Which pressure gives CsNaPb2Br6 (P4/mmm) a minimum direct gap of 1.340 eV, within 0.010 eV? We answer this with PBEsol calculations in Quantum ESPRESSO 7.5. Here the calculation accepts only a few settings, namely 0, 1, 2 and 3 GPa.

The first run, at 0 GPa, gives 1.474 eV.

Our first choice is the setting at one end of the range, and the result is too high. Only one side is left to search. We continue with 2 GPa, which gives 1.273 eV.

We fit a straight line to the last two runs and read off about 1.3 GPa. The run at 1 GPa, nearest to that, gives 1.340 eV.

The result matches 1.340 eV within the tolerance, which ends the search.